At which biaxial strain in the (001) plane does the band gap of Al2GaInAs3P (Pm) reach 1.185 eV, within 0.005 eV? We answer this with RPBE calculations in GPAW. All calculations start from structures that had already been relaxed with PBEsol. Runs are only possible at the following settings: 0, +0.5, +1 and +1.5 %.

Our first run is at 0 % and gives 1.215 eV. Next came +0.5 %, which gave 1.205 eV. It was chosen because the first run, made at the outermost setting, had produced a value that was too high, leaving only the settings on one side. A linear estimate from the last two results puts the target near +1.50 %. We therefore run at +1.5 %, the closest available setting, and obtain 1.117 eV. The target lies between the results at +0.5 % and +1.5 %, so we try +1 %, which lies between them. It gives 1.187 eV. That is within the tolerance, so the search stops here.